## Search among crystals of two elements for a given bulk modulus

Calculations with PBEsol in Quantum ESPRESSO 7.5, one candidate at a time, look for a bulk modulus of 26.2 GPa within 6.0 GPa among 10 crystals of two elements. Known volumes per atom of the candidates, taken from earlier calculations, are listed below.

| candidate | volume per atom (Å³) |
|---|---|
| BaZn (CsCl type) | 31.4 |
| Ti3Sn (Cu3Au type) | 17.4 |
| TlHg (CsCl type) | 26.3 |
| AlRh7 (Fm-3m) | 13.5 |
| Al2Co (antifluorite) | 14.6 |
| SiO2 (I-42d) | 15.1 |
| Pd2Si (antifluorite) | 15.1 |
| CaCl2 (fluorite) | 24.2 |
| Ga4C3 (R-3m) | 12.2 |
| PbCl2 (fluorite) | 27.6 |

For crystals of two elements, earlier results link a larger volume per atom mostly to a lower bulk modulus. The choice of candidates follows this. Starting with TlHg: bulk modulus 37.8 GPa. Above the target, so a larger volume per atom is tried next. PbCl2, at 27.6 Å³, gives 43.6 GPa. Against the rule of thumb, the result for PbCl2 moved away from the target. Volume per atom alone does not decide it. Search continues. Because the result is too high, we move to a larger volume per atom and choose BaZn (31.4 Å³). Its result is 26.1 GPa. Match found after three runs: this crystal meets 26.2 GPa within tolerance.